# Adjusting the biaxial strain in the (001) plane to obtain a chosen band gap for Cu2ZnSnS4 (I-4)

This part of the report searches for the biaxial strain in the (001) plane that gives Cu2ZnSnS4 (I-4) a band gap of 0.168 eV, within 0.004 eV, based on calculations with PBE in VASP 6.6.1. These calculations start from crystal structures which had been relaxed with PBEsol beforehand. Only the settings -1.6, -0.8, 0 and +0.8 % were available for the runs.

I started with a run at 0 %, which gives 0.207 eV. The result is above the target, but with only one run it is not clear in which direction to change the setting, so I ran a second calculation at +0.8 %, giving 0.168 eV. That is within the tolerance, so this run concluded the search.